Target: a maximum zone-centre phonon frequency without LO shift of 199.7 cm⁻¹, within 30.0 cm⁻¹. Candidates: 12 crystals of two elements. Method: SCAN in VASP, one candidate per run.

The table lists the known mean atomic mass of each candidate.

| candidate | structure | mean atomic mass (u) |
|---|---|---|
| HgTe | zinc blende | 164 |
| SrTl | CsCl type | 146 |
| AlAs | wurtzite | 51 |
| IrSi | CsCl type | 110 |
| CdS | wurtzite | 72 |
| CoSi | CsCl type | 44 |
| BP | wurtzite | 21 |
| CoSi2 | fluorite | 38 |
| VPd3 | Cu3Au type | 93 |
| CdTe | zinc blende | 120 |
| MgO | P6_3/mmc | 20 |
| SiC | wurtzite | 20 |

Within crystals of two elements, earlier results indicate that the maximum zone-centre phonon frequency without LO shift is mostly lower where the mean atomic mass is higher. This guides which candidate comes next. Candidate one is SiC, at 863.0 cm⁻¹. A higher mean atomic mass should lower the result, so SrTl (146 u) follows and gives 83.0 cm⁻¹. Linear estimate: a mean atomic mass of about 127 u. Nearest remaining candidate: CdTe, at 120 u, giving 137.7 cm⁻¹. By a linear estimate from the last two results, the target lies near a mean atomic mass of 91 u. The closest candidate left is VPd3 (93 u), which yields 213.8 cm⁻¹. After four runs, VPd3 gives 213.8 cm⁻¹, meeting the target.